Finding the biaxial strain in the (001) plane that gives LaPb3 (Cu3Au type) a chosen volume per atom

The question here is at which biaxial strain in the (001) plane the volume per atom of LaPb3 (Cu3Au type) reaches 29.358 Å³, to within 0.010 Å³. We answer it with PET-OMAD-S calculations in UPET. Keep in mind that the search is limited to the settings -2, -1, 0, +1 and +2 %, because runs can only be carried out at these.

The first run, at 0 %, gives 29.504 Å³.
The result so far is too high. Since stretching a crystal usually gives it more volume, the next setting should lie on the side that corrects this, so we ran −1 %, which gave 29.433 Å³.
The last two runs define a straight line, and it meets the target at about −2.1 %. Since −2 % is the nearest setting we can use, we run there and find 29.357 Å³.
This meets the target within the tolerance, and the search stops here. All together, three runs were made.

For reference, all of these runs are collected in the following table, in the order they were carried out.

<table>
<tr><th>strain (%)</th><th>volume per atom (Å³)</th></tr>
<tr><td>0</td><td>29.504</td></tr>
<tr><td>−1</td><td>29.433</td></tr>
<tr><td>−2</td><td>29.357</td></tr>
</table>